## ZnS (zinc blende): finding the share of S replaced by Br that gives a target lattice parameter a

This study searches for the share of S replaced by Br that brings the lattice parameter a of ZnS (zinc blende) to 5.4482 Å, to within 0.0050 Å, using PET-OMat-S calculations in UPET 0.3.1. Only the settings 0, 3.7, 6.25 and 12.5 % were available for the runs.

The first run, at 6.25 %, gives 5.4753 Å.

The first value lies above the target, but with only one point the direction is unclear. A second run at 0 % gives 5.4474 Å.

The result lies within the tolerance, and the search is complete after two runs.